This section determines the pressure that brings the lattice parameter c of PtSi (Pnma) to 5.825 Å, to within 0.004 Å, using PBEsol as implemented in the unnamed plane-wave code. Calculations are available only at the settings 0, 3, 6 and 12 GPa.

The first run, at 0 GPa, gives 5.913 Å. At this stage the value was too high. It is known that pressure usually shortens the lattice parameters. The search therefore turned to 3 GPa, and the result was 5.888 Å.

A straight line through the last two runs reaches the target at about 10.6 GPa. The nearest available setting is 12 GPa, which gives 5.823 Å. That result is within the tolerance, and the search is complete after three runs.